## Finding the thickness of a film with (100) faces that gives NbSiAs (P4/nmm) the density of states near the Fermi level we want

Which thickness of a film with (100) faces gives NbSiAs (P4/nmm) a density of states near the Fermi level of 0.8 states/eV per atom, to within 0.1 states/eV per atom? We find out by calculating with PBEsol in GPAW. The settings we can actually compute are 5.2, 6.9, 8.7 and 10.4 Å, and that is the full list.

At 8.7 Å, our first calculation gives 0.5 states/eV per atom.
We're below the target, but with a single run we can't tell which direction helps. So we run at 5.2 Å and get 0.8 states/eV per atom.
We now hit 0.8 states/eV per atom within the tolerance, which finishes the search after two runs.